For LaBi (rock salt), we looked for the share of Bi replaced by Sb at which the density was 7.4 g/cm³, give or take 0.1 g/cm³. We ran PBEsol in VASP at one setting after another. We could only run calculations at 0, 25, 50, 75 and 100 %, so we limited the search to these settings.

Our first run was at 0 %. It gave 8.2 g/cm³. We had started at one end of the range, and the result there was already too high. Because no setting lay further out on that side, the search could only continue in the other direction. The next run used 50 % and returned 7.4 g/cm³. Since this was close enough to the target of 7.4 g/cm³, no further runs were needed.